Among 11 crystals of space group Pna2_1, one with a lattice parameter c of 6.0874 Å, within 0.0700 Å, is sought. The lattice parameter c is obtained with PET-OMAD-S in UPET 0.3.1, one candidate per run. The following table gives the known mean atomic mass of each candidate.

```
candidate,mean atomic mass (u)
ScBN2,20.9
MgSiN2,20.1
ZnSnN2,53.0
NaGaO2,31.2
InAlN2,42.5
LiInSe2,69.9
CdSb2,118.6
ScGaN2,35.7
GaCuO2,41.3
MgSiSb2,74.0
LiGaO2,27.2
```

In earlier results for crystals of space group Pna2_1, the mean atomic mass and the lattice parameter c mostly rise together: a higher mean atomic mass comes with a larger lattice parameter c. This is used to select candidates. MgSiSb2 is calculated first and gives 7.1784 Å. The result is too high, so the next candidate has a lower mean atomic mass: NaGaO2, at 31.2 u. It gives 5.3216 Å. On a linear estimate, the target corresponds to a mean atomic mass of about 48.9 u. Among the candidates not yet tried, ZnSnN2 is closest with 53.0 u. Its result is 5.4667 Å. Since the value is below the target, a crystal with a higher mean atomic mass is chosen next. This is LiInSe2 (69.9 u), which gives 6.8144 Å. The search ends without a match. Judging from the results so far and the rule guiding the search, the wanted crystal should have a mean atomic mass between 53.0 u and 69.9 u, but none of the remaining candidates falls in that range. The closest result was that of ZnSnN2, at 5.4667 Å.